Tuning the lattice parameter b of Zr2TiPdSi4 (Pm) by share of Si replaced by Ge

We seek the share of Si replaced by Ge at which Zr2TiPdSi4 (Pm) has a lattice parameter b of 3.7320 Å, to within 0.0009 Å. The lattice parameter b is calculated with PBEsol using VASP. Consider only 0, 6.25, 12.5 and 25 %, since runs at any other setting are not possible here.

The run at 12.5 % returns 3.7405 Å. The first value lies above the target. A second run at 0 % is needed to find the direction, and it yields 3.7303 Å. The results at 0 % and 12.5 % bracket the target. A run at 6.25 % follows and gives 3.7347 Å. The target 3.7320 Å is bracketed by the adjacent settings 0 % and 6.25 %, but no setting gives a result within the tolerance. Of the two, 0 % is closer, at 3.7303 Å. A linear estimate places the target at about 2.4 %.